Target: a mean nearest-neighbour distance of 2.21 Å, within 0.02 Å. Candidates: 11 crystals that contain zirconium. Method: PET-OMat-S in UPET, one calculation per candidate. Each candidate's mean atomic mass is already available. Here they are.

| candidate | structure | mean atomic mass (u) |
|---|---|---|
| ZrTa2Co8Ir | Cm | 93 |
| Zr2HfTiN4 | Cm | 58 |
| Sr2ZrSnO6 | P4/m | 48 |
| ZrHf3Si6Ge2 | C2 | 78 |
| ZrTiPb2O6 | I4/m | 65 |
| Zr4NiPd3Sn4 | P-43m | 101 |
| ZrRuSi2 | Pmn2_1 | 62 |
| Ca2ZrVO6 | P4/mmm | 32 |
| Sr2ZrTiO6 | Pmm2 | 41 |
| ScZr2HfN | Cmc2_1 | 84 |
| Ba2ZrGeO6 | Fm-3m | 53 |

In earlier results for crystals that contain zirconium, a larger mean nearest-neighbour distance mostly came with a higher mean atomic mass, so the mean atomic mass serves as a guide. We start with Ca2ZrVO6. Its mean nearest-neighbour distance comes out at 2.10 Å. The result is below the target. Moving to a higher mean atomic mass, we try Sr2ZrTiO6 (41 u), which gives 2.09 Å. The result for Sr2ZrTiO6 moved away from the target, against the rule of thumb, so mean atomic mass is not all that counts. The search goes on. Since the value falls short, we turn to Ba2ZrGeO6, with a higher mean atomic mass of 53 u. The result is 2.17 Å. Joining the last two results with a straight line suggests a mean atomic mass near 59 u. Among those left, Zr2HfTiN4 is nearest with 58 u. It comes out at 2.22 Å. That is a match, which ends the search after four runs.